Finding the biaxial strain in the (0001) plane that gives Sb2Te2S (R3m) the wanted mean nearest-neighbour distance

For Sb2Te2S (R3m), I look for the biaxial strain in the (0001) plane that brings the mean nearest-neighbour distance to 2.921 Å, with a tolerance of 0.001 Å. Each run is a PBE+D3(BJ) calculation in VASP 6.6.1. The settings at which I am able to carry out runs are 0, +0.75, +1.5 and +2.25 %.

My first run is at 0 %. The result is 2.899 Å.

My result is too low at this point. Since stretching a crystal usually moves its atoms apart, the next setting should be +0.75 %. It gives 2.906 Å.

A linear estimate based on the last two runs gives about +2.36 %. Since +2.25 % is the nearest setting available, I run it and find 2.921 Å.

This is within the tolerance, so the search ends here.